The task is to pick out, from 10 crystals of four elements, one with a volume per atom of 11.80 Å³ within 0.40 Å³. The candidates are calculated singly with PBE in ABINIT.

For guidance we have the mean atomic mass of all candidates, as follows:

```
candidate    structure  mean atomic mass (u)
ZrHfTi2O8           P2                 41.12
K4LiGaF8          C2/m                 27.50
AlGa2InO6           R3                 37.72
CaGaSnH           P3m1                 57.38
Zr3Ti3In2C2      P-4m2                 67.09
Ti2Pt2SiGe       P-4m2                 97.77
ZrTiPb2O6         Pmm2                 64.95
AlCoAgIr         F-43m                 96.50
ScZnTlC2         P-4m2                 67.75
Rb2InAuI6        Fm-3m                124.41
```

Among crystals of four elements, a higher mean atomic mass has mostly gone with a larger volume per atom in earlier results, so that is our guide here.

We began with Zr3Ti3In2C2, whose volume per atom comes out at 17.34 Å³. The value is too high, so we went for ZrHfTi2O8, which has a lower mean atomic mass of 41.12 u. It gives 11.59 Å³. This is the one we were looking for, found after two runs.